Problem: which of 12 crystals that contain silver has a density of 5.0 g/cm³, within 0.2 g/cm³? The density is calculated with rev-vdW-DF2 in CP2K, one candidate at a time.

For all candidates, the mean atomic mass is given below:

| candidate | structure | mean atomic mass (u) |
|---|---|---|
| Ti2Ag | I4/mmm | 67.87 |
| AlCu2Ag | P-6m2 | 65.49 |
| Ag2SiSn | Pmn2_1 | 90.63 |
| SrAg5 | P6/mmm | 104.50 |
| NbAg | Pmma | 100.39 |
| TaCuAg2Te4 | P-42m | 121.33 |
| AlCd2Ag | F-43m | 89.92 |
| Lu2TlAg | Heusler | 165.55 |
| Ag2PbBiI | P3m1 | 151.76 |
| Cs2AlAgF6 | Fm-3m | 51.47 |
| Sc2Hf2Cu3Ag | I4mm | 93.18 |
| TaNbAg2S6 | Pmc2_1 | 68.20 |

To choose the next candidate, use the trend seen earlier for crystals that contain silver: those with a higher mean atomic mass mostly have a higher density.

The first candidate is TaCuAg2Te4, with a density of 6.5 g/cm³. Too high. Next is Sc2Hf2Cu3Ag, chosen for its lower mean atomic mass of 93.18 u, and it gives 8.8 g/cm³. This is a step in the wrong direction: Sc2Hf2Cu3Ag does not follow the rule of thumb, showing that mean atomic mass is not the only factor. The search continues. To bring the value down, Cs2AlAgF6 is taken next, since its mean atomic mass is lower (51.47 u). The result is 5.1 g/cm³. Here the crystal meets the target of 5.0 g/cm³, and no further candidates need checking.